### Searching among crystals that contain titanium for a chosen formation energy

Among 9 crystals that contain titanium, I looked for one with a formation energy of -1.5271 eV/atom within 0.0500 eV/atom, calculating the formation energy with PBEsol in VASP for one candidate at a time. The mean nearest-neighbour distance of every candidate is known from earlier calculations and is given in the following table.

```
candidate   structure  mean nearest-neighbour distance (Å)
Mg2TiSnO6          R3                                 1.97
ZrTi2TaSi4       Pmm2                                 2.61
TiCd           P4/nmm                                 2.83
ZrTiTa2Si4       Pmmm                                 2.59
HfTiNb2Si8       Imm2                                 2.51
Ti3Al2Cu         P2/m                                 2.72
Hf2Ti2NbC5       Imm2                                 2.20
Ti2Nb3N5       I4/mmm                                 2.13
TiNb3N4         Pm-3m                                 2.17
```

The choice of candidates was guided by earlier results for crystals that contain titanium, in which a larger mean nearest-neighbour distance was mostly accompanied by a higher formation energy.

The search opened with Mg2TiSnO6, which yielded -2.6127 eV/atom. Since the result is below the target, the next candidate was HfTiNb2Si8, with a larger mean nearest-neighbour distance of 2.51 Å. This gave -0.5714 eV/atom. A straight line through the last two results puts the target at a mean nearest-neighbour distance of about 2.26 Å. Of the remaining candidates, Hf2Ti2NbC5 comes closest, at 2.20 Å, and it gave -0.8988 eV/atom. Since the result is above the target, the next candidate was Ti2Nb3N5, with a smaller mean nearest-neighbour distance of 2.13 Å. This gave -1.5137 eV/atom. This agrees with -1.5271 eV/atom within the tolerance, so no further candidates needed to be examined.